We have 13 crystals that contain indium and want the one whose mean nearest-neighbour distance is 2.084 Å, give or take 0.030 Å. Each candidate is calculated separately with CHGNet 0.3.0 in the chgnet package. The table below gives the known mean atomic mass of each candidate.

<table>
<tr><th>candidate</th><th>mean atomic mass (u)</th></tr>
<tr><td>InCuTe2 (I-42d)</td><td>108.4</td></tr>
<tr><td>YIn3 (Cu3Au type)</td><td>108.3</td></tr>
<tr><td>AlIn3As4 (P-43m)</td><td>83.9</td></tr>
<tr><td>Ga2In3As5 (I-4m2)</td><td>85.9</td></tr>
<tr><td>ScAlGaInO6 (R3)</td><td>35.2</td></tr>
<tr><td>VInO3 (R3c)</td><td>42.8</td></tr>
<tr><td>AlGaIn2Se6 (R3)</td><td>80.0</td></tr>
<tr><td>Al2GaInP4 (P-42m)</td><td>45.3</td></tr>
<tr><td>ZnIn2O4 (spinel)</td><td>51.3</td></tr>
<tr><td>AlGaIn2P4 (Cm)</td><td>56.3</td></tr>
<tr><td>Ga2InBiO6 (R3)</td><td>55.9</td></tr>
<tr><td>In2S3 (R-3)</td><td>65.2</td></tr>
<tr><td>NbIn2SbO8 (P2)</td><td>47.7</td></tr>
</table>

Looking at earlier results for crystals that contain indium, the ones with a higher mean atomic mass mostly show a larger mean nearest-neighbour distance, so the mean atomic mass serves as a guide in the choice.

I started with AlGaIn2P4, which gives 2.425 Å.

Too high. A lower mean atomic mass should help, so ScAlGaInO6 is next, with a mean atomic mass of 35.2 u, and it gives 1.981 Å.

The linear estimate through the last two runs is a mean atomic mass near 40.1 u. The best match left is VInO3, with 42.8 u, giving 2.058 Å.

So this crystal is the one, found after three runs.